## Searching crystals of space group P-6 for a target elastic constant C12

This search looks among 9 crystals of space group P-6 for one whose elastic constant C12 equals 124.97 GPa, within 8.00 GPa. Candidates are calculated one after the other with PET-OMat-S in UPET 0.3.1. Earlier calculations provide the mean nearest-neighbour distance for every candidate, as shown in the following table.

```
candidate    mean nearest-neighbour distance (Å)
Ti3Co3SiGe2                               2.4232
Ta2CrN3                                   2.0502
Ca3Ag3Sb2P                                2.8733
CdW6SnSe6                                 2.7332
Nb3Co3Si2Ge                               2.4601
Ta2NbV3N6                                 1.9986
Ta3V2CrC6                                 2.0265
ZrTa2N3                                   2.1095
Al3As8P3                                  2.3886
```

Among crystals of space group P-6, a larger mean nearest-neighbour distance has mostly gone with a lower elastic constant C12 in earlier results. This trend guides the choice of candidates. The search begins with Ca3Ag3Sb2P, which gives 29.12 GPa. To bring the value up, the next candidate should have a smaller mean nearest-neighbour distance. The choice is Nb3Co3Si2Ge, at 2.4601 Å, which gives 122.37 GPa. This value matches 124.97 GPa within the tolerance, so this crystal is the one that was looked for.